To see at which strain along [1-100] under uniaxial stress Ga4TeSe3 (P3m1) attains a band gap of 0.521 eV, within 0.010 eV, we run a sequence of calculations with PBE+D3(BJ) in GPAW. We should keep in mind that runs can only be made at the following settings: -1.5, -0.75, 0, +0.75 and +1.5 %.

A first run at 0 % yields 0.460 eV. That is too low, and from one run we cannot tell which way to go. So we try +0.75 % as well, which gives 0.397 eV. A linear estimate from the last two runs puts the target at roughly -0.73 %. The nearest setting is -0.75 %, which gives 0.522 eV. The result is close enough to the target of 0.521 eV, and no further runs are needed.